Among 11 crystals that contain selenium, one with a minimum direct gap of 4.010 eV to within 0.090 eV is sought. Each candidate in turn is calculated with vdW-DF-C09 in SIESTA 5.4.2. All structures used here had first been relaxed with PBEsol. The mean atomic mass of each candidate is already known and is listed below.

| candidate | structure | mean atomic mass (u) |
|---|---|---|
| Na2H6SeSO10 | P1 | 16.15 |
| La2CuAuSe4 | Pma2 | 106.78 |
| ZnCdSe2 | P6_3mc | 83.93 |
| KAlSe2 | C2/c | 56.01 |
| Pb4Se3S | Pmmm | 137.22 |
| Ag2H6SeSO10 | P1 | 24.64 |
| CdPbSeS | R3m | 107.66 |
| RbLiSe | P4/nmm | 57.13 |
| Pb5Te2Se2S | R3m | 148.12 |
| LaLuMgSe4 | I4mm | 93.44 |
| KFeSe2 | C2/c | 63.22 |

For crystals that contain selenium, previous results indicate that the minimum direct gap is mostly smaller where the mean atomic mass is higher. The search uses this to select candidates.

1. For CdPbSeS, the first candidate, the calculated minimum direct gap is 0.963 eV.
2. Too low a result calls for a lower mean atomic mass. The choice falls on Na2H6SeSO10, whose mean atomic mass is 16.15 u, and it gives 3.982 eV.

With this result the search is complete after two runs, and this crystal is the one sought.